For B5As2P3 (R3m), the biaxial strain in the (0001) plane giving a mean nearest-neighbour distance of 1.9850 Å within 0.0010 Å is located by calculations with PBEsol in VASP 6.6.1. Runs can be performed at 0, +1, +2 and +3 %, and at no other setting.

A first calculation at 0 % gives 1.9786 Å. It is known that stretching a crystal usually moves its atoms apart. As the value was too low, the search moved to +2 %, and the result was 1.9916 Å. From a straight line through the two latest runs, the target lies at about +1.0 %. The nearest setting available is +1 %. It gives 1.9850 Å. This is within the tolerance, and the search was stopped after three runs.